Given 12 crystals of space group P-4m2, we look for one whose band gap equals 0.728 eV within 0.090 eV, calculating candidates one by one with WC in ABINIT 10.8.3. Structural relaxation was carried out separately, with PBEsol, prior to these calculations. Each candidate's mean atomic mass, known in advance, is given below.

| candidate | mean atomic mass (u) |
|---|---|
| CdZnS2 | 60.48 |
| AlBP2 | 24.93 |
| InAlSb2 | 96.33 |
| NbVO4 | 34.64 |
| GaAlP2 | 39.66 |
| ScNbO4 | 33.64 |
| GeSnPb2 | 151.44 |
| AlBN2 | 16.45 |
| GeSn2Pb4C | 143.86 |
| AlInP2 | 50.94 |
| AlInAs2 | 72.91 |
| ZnBeSe2 | 58.08 |

The choice is guided by a trend seen in earlier results for crystals of space group P-4m2: a higher mean atomic mass mostly comes with a smaller band gap. For GeSn2Pb4C, the first candidate, the calculation gives 0.000 eV. This is too low, so a crystal with a lower mean atomic mass is tried next: InAlSb2, whose mean atomic mass is 96.33 u. It gives 0.438 eV. From the last two results, a linear estimate gives a mean atomic mass of roughly 64.86 u. Among the candidates left, CdZnS2 is nearest with 60.48 u. The result is 1.332 eV. The line through the two most recent results reaches the target near a mean atomic mass of 84.70 u. We take AlInAs2 (72.91 u) and obtain 0.597 eV. The search stops here after four runs. The rule and the data collected up to this point place the mean atomic mass of the wanted crystal between 60.48 u and 72.91 u, and none of the remaining candidates falls in that range. Of all results, AlInAs2's value of 0.597 eV came closest.